Volume per atom of Au (fcc) as a function of pressure

Goal: find the pressure at which the volume per atom of Au (fcc) equals 17.06 Å³ to within 0.04 Å³. Method: TPSS calculations in VASP. Only the following settings can be used in a run: 0, 2, 4 and 8 GPa.

The first run, at 8 GPa, gives 16.71 Å³. At this point the result is too low. It is known that pressure lowers the volume per atom. Applying this, the next setting is 4 GPa, and the run gives 17.05 Å³. This is within the tolerance, so the search ends.